Which of 8 crystals of four elements has an effective electron mass of 0.187 mₑ, within 0.010 mₑ? The effective electron mass is calculated with MS2 in VASP 6.6.1, one candidate at a time. Below are the candidates with their band gap, taken from earlier calculations.

```
candidate          band gap (eV)
BaZr2PbO6 (P4mm)            3.25
LiTa2AgO6 (R3)              2.50
Sc3AlInN5 (R3m)             1.20
Ba2ZrHfO6 (Fm-3m)           3.63
Al3SbAsP (Cm)               1.16
Li2TaNbO6 (P4/m)            2.25
Cd5Te2Se2S (Imm2)           0.81
Bi4Se4I3Br (Pm)             1.72
```

We rely on a trend seen in crystals of four elements. There, the effective electron mass is mostly larger when the band gap is larger. The trend applies only to crystals of four elements.

We start with LiTa2AgO6, which gives 1.200 mₑ. Too high. Next comes Cd5Te2Se2S, whose band gap is smaller at 0.81 eV. Its result is 0.088 mₑ. A straight line through the two latest results hits the target at a band gap of roughly 0.96 eV. The best match left is Al3SbAsP with 1.16 eV. Its value is 0.331 mₑ. The range from 0.81 eV to 1.16 eV is where the wanted band gap should lie. That range follows from the results so far and the rule that guided the search. It contains no untried candidate. The closest result was 0.088 mₑ, for Cd5Te2Se2S. The search ends here without a match.